I wanted to find which of 13 crystals that contain vanadium has a transverse speed of sound of 4.21 km/s, within 0.08 km/s, calculating the transverse speed of sound for one candidate at a time with SevenNet-0 in SevenNet 0.13.0.

The candidates and their known mean atomic mass are as follows.

```
candidate      structure  mean atomic mass (u)
Hf2TaVO8            Cmm2                 59.74
Nb2V3Mo             R-3m                 72.43
HfVO4                 Pc                 48.90
HfVIr6             Fm-3m                172.84
VFeCoNi             Pmmm                 56.10
V3Ni               Pm-3n                 52.88
ZrTiVN3             I4mm                 38.68
VGeO4               Cmmm                 31.26
Ca2VFeO6          P4/mmm                 28.29
VGeO4            P-42_1m                 31.26
Ti4V4Mn4FeCo3       I4mm                 52.98
Nb3VC4             Pm-3m                 47.21
NbV5Pt2            P-4m2                 92.22
```

Earlier results for crystals that contain vanadium show that those with a higher mean atomic mass mostly have a lower transverse speed of sound. I use this to guide the choice.

Starting candidate: NbV5Pt2, result 2.26 km/s.

To bring the value up, I picked Ca2VFeO6, with a lower mean atomic mass (28.29 u), and got 4.19 km/s.

That matches the target of 4.21 km/s within the tolerance, so this is the crystal I was after.